Solution sheet: thickness of a film with (11-20) faces and the band gap of ZnHgSe2 (R3m)

At which thickness of a film with (11-20) faces does the band gap of ZnHgSe2 (R3m) reach 2.0 eV, within 0.1 eV? Calculations with r2SCAN in VASP 6.6.1 answer this. The available settings are 4.1, 6.2, 8.3 and 10.4 Å, and no others.

The calculation at 8.3 Å comes first. It gives 1.4 eV. This is below the target. With only one run, the direction is unclear. So we also run at 4.1 Å. The result is 2.0 eV. The result is close enough to 2.0 eV. The search ends after two runs.